Required strain along [1-100] under uniaxial stress for a given minimum direct gap of Ga3InS4 (P3m1)

For Ga3InS4 (P3m1) I looked for the strain along [1-100] under uniaxial stress that gives a minimum direct gap of 1.87 eV, accepting a deviation of up to 0.03 eV. The calculations were done with HSE06@PBE in GPAW. I did not relax the structures in this step. They had been relaxed with PBE+D3(BJ) beforehand. Only the following settings can be run: -3, -1.5, 0, +1.5 and +3 %.

A first calculation at -3 % yields 2.25 eV. The first run was at the end of the setting range, and its value was too high. With only one direction left, I moved to -1.5 %, which gave 2.14 eV. From the last two runs, a linear estimate points to about +2.2 %, so I chose +1.5 % as the nearest available setting. It gives 1.88 eV. This is close enough to the target of 1.87 eV, and the search ends after three runs.